### Determination of the pressure required for a target maximum atomic spin moment in Zn2CrTe3 (Imm2)

The maximum atomic spin moment of Zn2CrTe3 (Imm2) was calculated with VASP 6.6.1 at the PBE level for several values of the pressure, until a value of 3.577 μB was reached within 0.005 μB. The available settings are restricted to 0, 1.5, 3 and 6 GPa.

A first run at 0 GPa gave 3.628 μB. The first run sat at the edge of the available settings and exceeded the target. The search therefore moved inward to 3 GPa, where the result was 3.578 μB. With this value, the target is reproduced within the tolerance, and the search was terminated.